# The minimum direct gap of Ba2TiSnO6 (P4/mmm) as a function of biaxial strain in the (110) plane

The aim was to find the biaxial strain in the (110) plane at which the minimum direct gap of Ba2TiSnO6 (P4/mmm) came to 2.95 eV, within 0.02 eV. The runs used PBEsol in VASP 6.6.1. Only a fixed set of settings was available for the simulations: -3, -1.5, 0, +1.5 and +3 %.

At 0 %, the starting point, the result was 2.89 eV. Too low, and with only one point the direction was unknown. A second run at +3 % gave 2.52 eV. Moving away from the target prompted a turn to -1.5 %, giving 2.91 eV. That step went the right way but not far enough, so the next run was at -3 %, further on. It gave 2.95 eV. The value was within the tolerance of the target, which ended the search after four runs.

For reference, the runs appear below in the sequence in which they were performed.

```
strain (%)  minimum direct gap (eV)
0                              2.89
3                              2.52
-1.5                           2.91
-3                             2.95
```